Finding the biaxial strain in the (001) plane that gives Y2Zr2O7 (Fd-3m) a chosen density

I want to find the biaxial strain in the (001) plane at which Y2Zr2O7 (Fd-3m) has a density of 5.479 g/cm³, within 0.010 g/cm³. For this I use PET-OMat-S+D3(BJ) in UPET 0.3.1. The runs I have available cover -2.4, -1.6, -0.8 and 0 % and nothing in between.

My first calculation is at -1.6 %. It gives 5.560 g/cm³.

The value so far is too high. Since stretching a crystal usually lowers its density, I move to -0.8 %, which gives 5.500 g/cm³.

That moved in the right direction, though not far enough. The next run is at 0 %, further on, and gives 5.441 g/cm³.

I end the search without a match. Settings -0.8 % and 0 % bracket 5.479 g/cm³, yet both miss it by more than the tolerance. I report -0.8 %, the closer one, with 5.500 g/cm³, and note that linear interpolation puts the target near -0.52 %.